### Search over pressure for a target density of Mg3H4Se5 (P-3m1)

The aim was to find the pressure at which the density of Mg3H4Se5 (P-3m1) reached 4.05 g/cm³, within 0.03 g/cm³. Each run was a PBE+D3(BJ) calculation in GPAW 26.7.0. Runs were possible only at 0, 2, 4 and 6 GPa.

A first run was made at 0 GPa, giving 3.63 g/cm³.

The last value was too low. The next setting, 4 GPa, was taken from the side indicated by the fact that pressure raises the density, and the run gave 4.04 g/cm³.

That value was close enough to 4.05 g/cm³, and the search stopped there, having taken two runs.